Finding the strain along [001] under uniaxial stress that gives Ba3HfTi2O9 (Amm2) a set band gap

Task: find the strain along [001] under uniaxial stress at which the band gap of Ba3HfTi2O9 (Amm2) reaches 2.388 eV within 0.009 eV, using PBE calculations in VASP. The available settings are -1, 0, +1 and +2 %, and no others.

The first run, at 0 %, gives 2.261 eV. Too low, and one run shows no direction, so a second run follows at +2 %: 2.393 eV.

This matches 2.388 eV within the tolerance. The search ends after two runs. Interpolated, the value 2.388 eV itself lies at about +1.92 %.